The task is to find the strain along [100] under uniaxial stress that gives AlGaSbAs (Pmm2) a volume per atom of 25.74 Å³ within 0.02 Å³. Each run is a PET-OMat-S+D3(BJ) calculation in UPET. The set of possible settings is fixed: -2.25, -1.5, -0.75 and 0 %.

Starting at 0 %, the result is 25.84 Å³. So far the value is too high. The next setting follows from the fact that stretching a crystal usually gives it more volume, which points to -1.5 %. Its result is 25.64 Å³. A straight line through the last two runs reaches the target at about -0.75 %. The nearest available setting is -0.75 %, which gives 25.74 Å³. That meets the target within the tolerance, and the search ends there.